Selecting from films with (11-20) faces a crystal with a wanted ionisation energy

Exercise: which of 8 films with (11-20) faces has an ionisation energy of 5.96 eV, within 0.20 eV? The ionisation energy is calculated with PBE0@PBE in GPAW, one candidate at a time. The geometries come from an earlier relaxation with another method, PBEsol.

From earlier calculations, the candidates have the following values of band gap.

```
candidate	crystal structure	film	band gap (eV)
K4ZnAs2(11-20)	R-3m	11.4 Å	1.77
LaAlO3(11-20)	R-3c	10.7 Å	6.24
RbBa2PCl2(11-20)	P-6m2	4.5 Å	2.45
Mg2PCl(11-20)	P-6m2	4.5 Å	3.51
Sr2SO(11-20)	R-3m	3.9 Å	3.97
Zn2SeS(11-20)	R3m	3.9 Å	4.44
ZnCdSeS(11-20)	R3m	4.1 Å	3.94
Ca2BrCl3(11-20)	P-6m2	7.1 Å	6.18
```

Guide: in earlier results for films with (11-20) faces, the ionisation energy is mostly higher where the band gap is larger.

First, ZnCdSeS(11-20). Its ionisation energy comes out as 6.96 eV.

To bring the value down, we choose a smaller band gap. RbBa2PCl2(11-20) has 2.45 eV and gives 3.82 eV.

A linear estimate places the target at about 3.47 eV in band gap. Of the remaining crystals, Mg2PCl(11-20) (3.51 eV) is nearest. Result: 6.20 eV.

The results so far and the rule guiding the search place the band gap of the wanted crystal between 2.45 eV and 3.51 eV. No untried candidate lies in this range, so the search ends without a match. The closest result was that of Mg2PCl(11-20), at 6.20 eV.